This section determines the pressure at which Si2GeCO8 (P3) has a mean nearest-neighbour distance of 1.5127 Å, to within 0.0010 Å, using PBE calculations in VASP. Only a fixed set of settings could be run, namely 0, 5, 10 and 15 GPa.

A first run at 0 GPa resulted in 1.5324 Å. It is known that pressure usually brings the atoms closer together. Because the current value was too high, this pointed to 10 GPa as the next setting, and the run there gave 1.5128 Å. With this value inside the tolerance, I ended the search, having made two runs.